# Finding a crystal with a set ionisation energy among films that contain gallium

The goal is an ionisation energy of 7.200 eV, to within 0.100 eV, among 11 films that contain gallium. Candidates are calculated one after another with r2SCAN+D3(BJ)-ATM in the unnamed code. For every candidate, the band gap is already available from previous calculations and is listed below.

```
candidate,crystal structure,film,band gap (eV)
GaInF6(11-20),R-3,5.2 Å,4.668
Ga2O3(010),Pbcn,10.0 Å,1.616
Al2GaInN4(100),I-4,6.8 Å,0.444
AlGaIn4As6(010),Cm,18.9 Å,0.944
AlGaCu2O4(11-20),P-3m1,7.4 Å,1.246
NbGaO4(001),P2/c,9.9 Å,3.058
Ga2SbAs(11-20),P3m1,4.2 Å,1.753
AlGaInP3(11-20),P3m1,5.9 Å,0.893
AlGa4InN6(010),Cm,4.9 Å,1.604
GaInSb2(100),Pmn2_1,8.9 Å,0.888
Ga2InAs3(100),Imm2,8.2 Å,1.341
```

Guide for the choice: in earlier results for films that contain gallium, the ionisation energy was mostly higher where the band gap was larger.

Starting with AlGa4InN6(010), the ionisation energy comes out at 5.899 eV. Since that is too low, NbGaO4(001), with a larger band gap of 3.058 eV, is next. Result: 7.226 eV. This crystal is the one sought, and the search ends here.